The aim is to find, among 12 crystals that contain lead, one with a volume per atom of 12.8 Å³, within 0.9 Å³. Candidates are calculated one after another with optB88-vdW in CP2K 2026.2.

The known mean atomic masses of the candidates are listed below.

```
candidate           structure  mean atomic mass (u)
ZnPbSeS                 P-6m2                 95.90
CsPbCl3      cubic perovskite                 89.29
Cd2Pb2TeS3                R3m                107.88
PbTiO3       cubic perovskite                 60.61
GePb6C7                   R3m                 99.99
PbTiO3                   P4mm                 60.61
ZnPbTeS                P4/mmm                108.06
GeSnPbC                  Pmm2                102.64
Ca2SnPbF8                P4mm                 46.50
NaPb                CsCl type                115.09
AlPd3Pb2Br2              Imm2                115.06
ZnPbTe2                  P3m1                131.94
```

The search relies on a trend seen in earlier results for crystals that contain lead. Those with a higher mean atomic mass mostly have a larger volume per atom. The first calculation, for GeSnPbC, gives 25.1 Å³. Too high. The search moves to a lower mean atomic mass and takes PbTiO3 (cubic perovskite) (60.61 u). Its result is 12.5 Å³. That matches the target of 12.8 Å³, so this is the crystal sought. The search stops here.